Determination of the share of In replaced by Al yielding a specified lattice parameter b for InSe (R3m)

A lattice parameter b of 3.9254 Å, within 0.0100 Å, was sought for InSe (R3m) by varying the share of In replaced by Al. All runs were performed with LDA in SIESTA 5.4.2. Calculations can be performed only at the following settings: 0, 25, 50, 75 and 100 %.

The first run, at 0 %, gave 4.0138 Å.

With the first run placed at the end of the range and its value found to be too high, the settings on one side were excluded. The calculation at 25 % followed and gave 3.9282 Å.

The value agrees with the target of 3.9254 Å within the tolerance, and the search was therefore stopped after two runs.